Which of 8 crystals of two elements has a refractive index of 1.759, within 0.020? The refractive index is calculated with PBE in VASP 6.6.1, one candidate at a time.

Earlier calculations give the band gap of each candidate:

```
candidate             band gap (eV)
MgS (wurtzite)                 3.39
SiO2 (I-42d)                   5.71
LiBr (wurtzite)                4.92
CaS (P6_3/mmc)                 2.77
LiI (wurtzite)                 4.38
Na2Te (antifluorite)           2.04
SnO2 (P6_222)                  1.80
BeSe (wurtzite)                3.30
```

The choice is guided by earlier results for crystals of two elements: where the band gap is larger, values of refractive index are mostly lower.

The search starts with SiO2: 1.483. That is too low, so a crystal with a smaller band gap comes next: LiI, with 4.38 eV. It gives 1.777. Being close enough to 1.759, this crystal ends the search.